# Volume per atom of PtO2 (P6_3mc) as a function of strain along [1-100] under uniaxial stress

For PtO2 (P6_3mc), the strain along [1-100] under uniaxial stress that gives a volume per atom of 12.06 Å³ within 0.01 Å³ is determined with PBE+D3(BJ), using VASP. No settings other than -3, -2, -1 and 0 % can be used for runs.

The initial calculation is performed at -3 % and yields 11.93 Å³. Because stretching a crystal usually gives it more volume, and the value so far is too low, the search was moved to -2 %. A value of 11.97 Å³ was found. A straight-line estimate through the last two points gives about +0.2 %. The nearest available setting is 0 %, and it yields 12.05 Å³. The result is close enough to 12.06 Å³, so the search is ended. In total, three runs were made.